To find the thickness of a film with (100) faces that brings the band gap of Sc4AlN5 (I4/m) to 1.44 eV within 0.05 eV, a series of PBEsol calculations was run in the unnamed plane-wave code. Calculations are, however, available only at 3.5, 6.9, 10.4 and 13.9 Å, so the answer must be drawn from these settings alone.

At 13.9 Å, the calculation yields 0.41 eV. 10.4 Å is taken next, because the first run, made at the outermost setting, returned a value that was too low and so left only one direction open. The value at 10.4 Å is 0.50 eV. Since the previous step fell short, the setting is advanced to 6.9 Å, where the result is 0.99 eV. The last step went in the right direction but not far enough, so the next run is at 3.5 Å, further on. It gives 1.46 eV. As this is within the tolerance of the target, the search is complete, having required four runs in all.